I search 9 crystals of three elements for a refractive index at 589 nm of 2.402, allowing 0.050. One candidate at a time, I compute the refractive index at 589 nm with TASK in VASP 6.6.1. All structures were first relaxed with HSE06, and I used them as they were.

From earlier calculations, the candidates have the following band gaps.

```
candidate                  band gap (eV)
LaAlO3 (cubic perovskite)            4.9
MgSiAs2 (I-42d)                      2.1
Mg5ZnO6 (P-6m2)                      4.5
SiC2N4 (Pn-3m)                       5.6
Mg5CdO6 (P-6m2)                      3.2
Ga2TeS2 (I4_1md)                     3.1
CuBS2 (I-42d)                        2.3
Al2TeS2 (I4_1md)                     3.8
CaAg2S2 (P-3m1)                      2.0
```

Among crystals of three elements, a larger band gap has mostly gone with a lower refractive index at 589 nm in earlier results, and this guides my choice. First I calculate CaAg2S2: 2.557. The result is above the target. Next I try CuBS2, whose band gap is larger (2.3 eV), and obtain 2.829. With CuBS2 I went further from the target, contrary to the rule of thumb. The band gap alone does not decide the matter, and I go on. To bring the value down I need a larger band gap, so I calculate Mg5CdO6 (3.2 eV) and find 1.625. The value is too low, so the next candidate is Ga2TeS2, with a smaller band gap of 3.1 eV. It yields 2.422. That matches the target of 2.402 within the tolerance, so I stop here.